We search 14 crystals of space group Pmmm for one whose effective electron mass equals 0.495 mₑ within 0.020 mₑ. Each candidate in turn gets a calculation with PBE in GPAW. We know the band gap of each candidate from earlier calculations, and the table shows these values.

```
candidate,band gap (eV)
GeSnO4,0.406
Cs2Pb2I3Cl3,1.302
TiGeO4,1.303
Cs2SnPbICl5,1.176
HfGeO4,0.974
Zr3HfO8,3.333
HfSn3F10,2.190
HfPb3F10,3.156
HfGe3F10,2.745
Rb3NaH4,2.384
Mg3HgF8,2.902
CsCdIF2,2.171
ZrGeO4,0.819
GeSn3O8,0.467
```

To choose among the candidates, the search uses what earlier results show for crystals of space group Pmmm, namely that a larger band gap mostly comes with a larger effective electron mass.

The search starts with TiGeO4, whose effective electron mass comes out as 0.460 mₑ.

The result lies below the target. We therefore turn to CsCdIF2, whose band gap of 2.171 eV is larger, and obtain 0.366 mₑ.

With CsCdIF2, the result departs from the target despite the rule of thumb, so the band gap alone does not settle it. Since the value is too low, we choose HfGe3F10, with a larger band gap of 2.745 eV. The calculation gives 0.537 mₑ.

A linear estimate from the last two results points to a band gap near 2.604 eV. The closest remaining candidate is Rb3NaH4 (2.384 eV), which yields 0.492 mₑ.

So the search ends here, with the crystal it looks for.